Using PBEsol in VASP, the biaxial strain in the (001) plane was adjusted from run to run to bring the density of states near the Fermi level of Ti2NbMo3 (Cmmm) to 1.11 states/eV per atom, within 0.01 states/eV per atom. The available settings are limited to -2.4, -1.2, 0, +1.2 and +2.4 %.

At 0 %, the starting point, the result is 1.07 states/eV per atom.

This is too low, and a single run does not show which direction to take, so a second run is made at −1.2 %. It gives 1.11 states/eV per atom. The result falls within the tolerance, which completes the search.